Matching a desired shear modulus within crystals of space group Cm that contain sulfur

This study searches 13 crystals of space group Cm that contain sulfur for a shear modulus of 36.55 GPa within 0.90 GPa. Each candidate is evaluated in turn with PET-OMat-S+D3(BJ) as implemented in UPET 0.3.1. The candidates are listed below together with their formation energy, as obtained in earlier calculations.

| candidate | formation energy (eV/atom) |
|---|---|
| Bi4TeSeS4 | -0.3698 |
| Al8Se5S3 | -0.7448 |
| ZnCd6Te6S | -0.3941 |
| GaIn3Se3S | -0.5149 |
| W2MoSeS5 | -0.9075 |
| Bi6Te3Se4S2 | -0.3158 |
| WMo4S10 | -0.9991 |
| Bi4TeSe2S3 | -0.3661 |
| HfPt2Se5S | -0.7037 |
| In3Se2S | -0.5258 |
| In6Te4Se3S2 | -0.4125 |
| Ga3Se2S | -0.6067 |
| Al3Se2S | -0.7340 |

Among crystals of space group Cm that contain sulfur, previous calculations show that a higher formation energy generally accompanies a lower shear modulus. The selection is informed by this correlation.

HfPt2Se5S is calculated first and gives 23.48 GPa.

The result is below the target, so WMo4S10, with a lower formation energy of -0.9991 eV/atom, is calculated next and gives 36.10 GPa.

This crystal therefore meets the criterion of 36.55 GPa, and the search concludes after two runs.